Selecting from crystals of space group P3m1 by density

Question: which of 9 crystals of space group P3m1 has a density of 5.1 g/cm³, within 0.2 g/cm³? The density is calculated for one candidate at a time with SevenNet-0 in SevenNet.

Each candidate's mean atomic mass is already available:

```
candidate,mean atomic mass (u)
AlB2SbP2,38.72
Al2InB3N6,23.77
AlGaBSb3,78.80
Ni3Si5Bi,58.39
La3LuO6,68.77
LaYO3,55.16
RhRu,101.99
BaSiCO,48.36
FeCoNi,57.82
```

The choice of candidate relies on earlier results for crystals of space group P3m1, in which a higher mean atomic mass mostly came with a higher density. The first candidate, La3LuO6, gives 7.3 g/cm³. The result is too high. The next candidate is BaSiCO, with a lower mean atomic mass of 48.36 u. It gives 4.9 g/cm³. With 4.9 g/cm³, BaSiCO meets the target. Runs made: two runs.